Screening crystals of space group I4/mmm that contain nitrogen by density of states near the Fermi level

The question is which of 11 crystals of space group I4/mmm that contain nitrogen has a density of states near the Fermi level of 0.84 states/eV per atom, to within 0.02 states/eV per atom. The density of states near the Fermi level is calculated for one candidate at a time with GPAW at the PBEsol level.

Previous calculations provide the mean nearest-neighbour distance for all of the candidates. These values are given below.

| candidate | mean nearest-neighbour distance (Å) |
|---|---|
| Ta2Nb2CN3 | 2.182 |
| TiV2N3 | 2.023 |
| ZrMo2CN2 | 2.122 |
| Zr4CN2 | 2.250 |
| ZrV3N4 | 2.072 |
| Nb4CN2 | 2.134 |
| Ti4CN2 | 2.069 |
| HfTi2N3 | 2.091 |
| Ti2NbN3 | 2.097 |
| Hf4CN2 | 2.231 |
| Ru4N3 | 2.044 |

Earlier results for crystals of space group I4/mmm that contain nitrogen show that those with a larger mean nearest-neighbour distance mostly have a lower density of states near the Fermi level, and this guides the choice of candidate. Starting with Ru4N3, one obtains a density of states near the Fermi level of 1.08 states/eV per atom. This is too high, so a crystal with a larger mean nearest-neighbour distance is taken next: ZrMo2CN2, whose mean nearest-neighbour distance is 2.122 Å. It gives 0.56 states/eV per atom. Of the candidates not yet calculated, ZrV3N4, with a mean nearest-neighbour distance of 2.072 Å, lies nearest to the linear estimate of 2.080 Å. It gives 0.84 states/eV per atom. This is the crystal that was looked for, and no further candidates need be examined.